The biaxial strain in the (001) plane is varied until the density of FeCoB (Ima2) comes to 8.197 g/cm³, within 0.030 g/cm³. The runs use PBEsol in VASP. A run can be set up at -1.5, 0, +1.5 and +3 %, but not at any other setting.

Starting at +1.5 %, the calculation gives 7.994 g/cm³.

So far the result is too low. It is known that stretching a crystal usually lowers its density. This points to 0 % as the next setting, which gives 8.136 g/cm³.

The value moved toward the target without reaching it. The next run is further along, at -1.5 %, and gives 8.276 g/cm³.

Among the available settings, none hits the target. The results for -1.5 % and 0 % bracket 8.197 g/cm³, and these two settings are neighbours. The better of them is 0 %, with 8.136 g/cm³. By linear interpolation, the target would be reached at roughly -0.7 %.